Our question concerns Ni4SiGe3 (Pm): which pressure yields a mean nearest-neighbour distance of 2.3184 Å within 0.0010 Å? We proceed by running PBE calculations in VASP. Calculations are available only at 0, 1.5, 3 and 6 GPa, so the answer has to be one of these settings.

The search opens with a run at 0 GPa, which gives 2.3396 Å. With the value too high, the relevant fact is that pressure usually brings the atoms closer together. Accordingly the next run uses 1.5 GPa, giving 2.3338 Å.

Drawing a straight line through the last two results, we expect the target near 5.5 GPa. We therefore run at 6 GPa, the closest available setting, and obtain 2.3179 Å. This lies within the tolerance, so 2.3184 Å counts as reached after three runs in total.

The runs described above are listed below in the order in which they were carried out.

<table>
<tr><th>pressure (GPa)</th><th>mean nearest-neighbour distance (Å)</th></tr>
<tr><td>0</td><td>2.3396</td></tr>
<tr><td>1.5</td><td>2.3338</td></tr>
<tr><td>6</td><td>2.3179</td></tr>
</table>